Search of crystals of three elements for a given lattice thermal conductivity at 300 K

Which of 12 crystals of three elements has a lattice thermal conductivity at 300 K of 30.77 W/(m K), within 2.00 W/(m K)? Candidates are calculated one by one with PET-OMAD-S+D3(BJ) in UPET.

Transverse speed of sound of the candidates, from earlier calculations:

```
candidate          transverse speed of sound (km/s)
Be2SeS (I-42d)                                  4.1
MgZn5Se6 (Pmm2)                                 2.2
YInN2 (I4_1/amd)                                3.7
Zn3Te2Se (Imm2)                                 2.0
MgZn5S6 (Pmm2)                                  2.7
MgZnSe2 (P6_3mc)                                2.0
MgZn5Te6 (Pmm2)                                 1.9
ScInN2 (I4_1/amd)                               4.2
AlInO3 (R3m)                                    3.9
LuInN2 (I4_1/amd)                               3.4
MgGeN2 (I-42d)                                  4.1
ZnBeS2 (Pmc2_1)                                 3.6
```

For crystals of three elements, a higher transverse speed of sound has mostly gone with a higher lattice thermal conductivity at 300 K in earlier results. That trend steers the selection.

Starting point Be2SeS, result 68.06 W/(m K). Result too high. Next candidate MgZn5S6, transverse speed of sound 2.7 km/s, lower than before. Result 18.73 W/(m K). This lies below the target. A crystal with a higher transverse speed of sound is tried next: LuInN2, at 3.4 km/s. The result is 6.15 W/(m K). LuInN2 breaks the rule of thumb. Other factors besides transverse speed of sound matter here. Result too low. Next candidate AlInO3, transverse speed of sound 3.9 km/s, higher than before. Result 30.23 W/(m K). This crystal meets the target within tolerance. The search stops here.